### Searching crystals of space group P4/mmm for a chosen volume per atom

We have 11 crystals of space group P4/mmm and want one whose volume per atom is 19.43 Å³, give or take 0.30 Å³. The volume per atom is calculated with VASP 6.6.1 at the PBEsol level, one crystal at a time.

The following table gives the mean atomic mass of each candidate. These values are already known.

```
candidate,mean atomic mass (u)
KLuSn2O6,54.7
LaGa5Ir,97.1
Zr3SnPb2O9,63.4
KHf2InO6,60.7
MnGa2Co,63.3
HgSnTeS,119.7
Al4Co4NiRu,50.3
Ti2FeRu,63.2
Nb2SiN,57.0
CoNiSn4,98.7
Sm2VZnO6,51.3
```

Earlier results for crystals of space group P4/mmm show that those with a higher mean atomic mass mostly have a larger volume per atom. We use this to guide our choice.

1. The search starts with Al4Co4NiRu, for which we obtain 11.55 Å³.
2. The result is below the target, so the next candidate should have a higher mean atomic mass. We choose LaGa5Ir, with 97.1 u, and get 19.03 Å³.
3. If we draw a straight line through the last two results, the target falls at a mean atomic mass of roughly 99.6 u. The closest remaining candidate is CoNiSn4 (98.7 u), which gives 19.34 Å³.

That falls within the tolerance, so the search among the crystals is complete.